At what biaxial strain in the (001) plane does the band gap of BP (zinc blende) reach 1.206 eV, to within 0.030 eV? In this example we answer that question with GLLB-SC calculations in GPAW 26.7.0. These calculations start from crystal structures that had been relaxed with another method, namely PBE. You cannot pick any setting you like, though. A run can be carried out at 0, +0.8, +1.6 and +2.4 % only.

A first run at 0 % returns 1.850 eV. Our first run sat at one end of the range of settings, and the value it gave was too high. The only way forward is towards the other end, so we try +0.8 % next and obtain 1.639 eV. If we draw a straight line through the last two results, it meets the target at roughly +2.44 %. We therefore run at +2.4 %, the closest available setting, and get 1.226 eV. That is close enough to the target of 1.206 eV, and we can stop.

The table below lists every run described above, in the order in which they were carried out.

```
strain (%)  band gap (eV)
0                   1.850
0.8                 1.639
2.4                 1.226
```